The electron affinity of Mg3HgSe2S2 (P3m1) is to be brought to 3.84 eV, within 0.03 eV. The required thickness of a film with (11-20) faces is found by runs with r2SCAN+D3(BJ), done in VASP 6.6.1. The crystal structures were relaxed beforehand with r2SCAN. This is a different method. No settings other than 4.1, 6.2, 8.3 and 10.4 Å can be used for the runs.

A first run at 6.2 Å gives 3.66 eV. Too low a value is obtained. One run does not show the direction. A second run is therefore made at 4.1 Å, with 3.34 eV. The last step went the wrong way. So the next run is made on the other side, at 8.3 Å. It gives 3.83 eV. With this, the tolerance is met after three runs. No further runs are made.